The aim was to find the number of layers at which the band gap of MoS2 (P6_3/mmc) reached 1.00 eV, within 0.05 eV. This was done with rev-vdW-DF2 calculations in Quantum ESPRESSO. Prior to these calculations, PBE+D3(BJ) had been used to relax the crystal structures. Runs could be performed only at 1, 2, 3 and 5 layers.

A first run was made at 2 layers and gave 1.18 eV. The value lay above the target, but one run did not indicate the direction of change. A second run at 1 layer gave 1.79 eV. Since the last step had led away from the target, the search turned to the other side, to 5 layers, which gave 0.83 eV. Since the target fell between the values at 2 layers and 5 layers, 3 layers was chosen next. It gave 0.97 eV. That value was close enough to 1.00 eV, and no further runs were made. In total the search took four runs.